We want to find the thickness of a film with (110) faces at which InAs (zinc blende) attains an electron affinity of 3.92 eV, to within 0.05 eV. This is done with a series of calculations using HSE06 in VASP. Before these calculations, the crystal structures had been relaxed with a different method, namely PBE. A run is possible at each of 4.4, 8.7, 13.1 and 17.5 Å, and these are the only settings we can use.

Starting at 13.1 Å, we obtain 4.16 eV. This is too high, and a single run does not tell us which way to move, so a second run is made at 4.4 Å. It gives 3.30 eV. The results at 4.4 Å and 13.1 Å fall on either side of the target. A run at 8.7 Å, in between, yields 3.90 eV. After three runs, the setting 8.7 Å gives 3.90 eV, which satisfies the target of 3.92 eV.